**Selection by work function from films that contain cadmium**

This section searches 13 films that contain cadmium for a work function of 5.656 eV ± 0.090 eV. Calculations use PBEsol in VASP 6.6.1, one candidate at a time.

The mean nearest-neighbour distance of each candidate is known from earlier calculations:

```
candidate,crystal structure,film,mean nearest-neighbour distance (Å)
CdSnSb2(11-20),P3m1,6.9 Å,2.79
MgZn2CdO4(010),Amm2,3.9 Å,1.94
SrCd(110),CsCl type,16.9 Å,3.37
MgCdAg6(100),–,"8 Å, Cd at the surface",2.85
CdAu(11-20),R-3m,9.0 Å,2.79
ZnCdPt2(110),P4/mmm,8.2 Å,2.64
Sr2CdPt2(100),Immm,9.1 Å,2.79
CdCoNiGe(110),P4mm,6.0 Å,2.44
SrCaCd2(110),–,"11 Å, Ca at the surface",3.25
Mg10Zn3Cd2O15(100),–,"13 Å, Cd at the surface",2.07
CaCdAu2(110),Heusler,9.7 Å,2.90
LiCdPt2Pb2(110),–,"9 Å, Li at the surface",2.72
Mn2CdO3(001),–,"7 Å, Mn at the surface",2.20
```

For films that contain cadmium, earlier results indicate that the work function is mostly smaller where the mean nearest-neighbour distance is larger. Candidates are selected accordingly.

The first candidate is SrCd(110). Its work function is 2.900 eV.

Below target. A candidate with a smaller mean nearest-neighbour distance is taken: Mg10Zn3Cd2O15(100), mean nearest-neighbour distance = 2.07 Å, giving 5.345 eV.

Too low. Next candidate with a smaller mean nearest-neighbour distance: MgZn2CdO4(010) (1.94 Å), result 5.672 eV.

With 5.672 eV, MgZn2CdO4(010) meets the target of 5.656 eV after three runs.